Among 11 crystals that contain boron, a crystal with a maximum zone-centre phonon frequency without LO shift of 1207.59 cm⁻¹ (tolerance 30.00 cm⁻¹) was sought. Each candidate was calculated in turn with PBEsol in VASP 6.6.1. The table below records the mean nearest-neighbour distance of each candidate, as obtained in earlier calculations.

| candidate | mean nearest-neighbour distance (Å) |
|---|---|
| BN (NiAs type) | 1.75 |
| GaInBP3 (P3m1) | 2.20 |
| TiB (rock salt) | 2.25 |
| Mn2InB2 (Cmmm) | 2.06 |
| In2BAsP2 (I-4m2) | 2.33 |
| B3SbO6 (C2) | 1.44 |
| B2SbN (P-4m2) | 1.86 |
| Y2AlBN4 (Pm) | 1.85 |
| MgSnB2O6 (R-3) | 1.52 |
| FePtB2 (Pmc2_1) | 1.98 |
| BSbO4 (I-4) | 1.55 |

The candidates were ordered using a trend found in earlier results for crystals that contain boron: those with a larger mean nearest-neighbour distance mostly had a lower maximum zone-centre phonon frequency without LO shift.

A first calculation for B2SbN returned 797.79 cm⁻¹. To bring the value up, a smaller mean nearest-neighbour distance was needed. B3SbO6, at 1.44 Å, was calculated and returned 1460.57 cm⁻¹. A linear estimate from the last two results placed the target near a mean nearest-neighbour distance of 1.60 Å. The closest remaining candidate, BSbO4 at 1.55 Å, returned 912.36 cm⁻¹. Drawing a straight line through the last two points gave a mean nearest-neighbour distance of about 1.49 Å. MgSnB2O6, with 1.52 Å, was nearest among those left and yielded 1228.54 cm⁻¹. This crystal satisfied the criterion, and the search was closed.